Using LDA in GPAW 26.7.0, we calculate the minimum direct gap of 14 crystals that contain cadmium one at a time until one comes to 1.74 eV, within 0.06 eV. We took the crystal structures as relaxed beforehand with PBE. The table below lists the known mean atomic mass of each candidate.

```
candidate,structure,mean atomic mass (u)
CdBi2S4,I-42d,94.1
Zn3CdSe2S2,P3m1,66.3
Cd2SiGeO6,R3,42.2
CdGePN,P3m1,57.5
BeCdHgTe3,P3m1,117.5
ZnIn4CdO8,F-43m,54.6
Cd2As2O7,C2/m,44.2
Ga2CdTe4,I-4,108.9
Cd2PbSe2S,I-4m2,103.7
Cd3TeSeS,Cm,96.0
Cd4Te3Se,P-43m,113.9
Ga2CdO4,spinel,45.1
CdSe,wurtzite,95.7
CdPbTe2,Pmn2_1,143.7
```

Among crystals that contain cadmium, a higher mean atomic mass has mostly gone together with a smaller minimum direct gap in earlier results. This helps us decide which candidate to try.

Our first choice is CdGePN. Its minimum direct gap is 0.25 eV. The value is too low. Cd2SiGeO6 has a lower mean atomic mass, namely 42.2 u, so it comes next, giving 1.81 eV. Drawing a straight line through the last two points, we expect the target at a mean atomic mass of roughly 42.9 u. Cd2As2O7, with 44.2 u, is nearest among those left. Its result is 1.74 eV. So this is the crystal in question, and no further candidates need to be checked.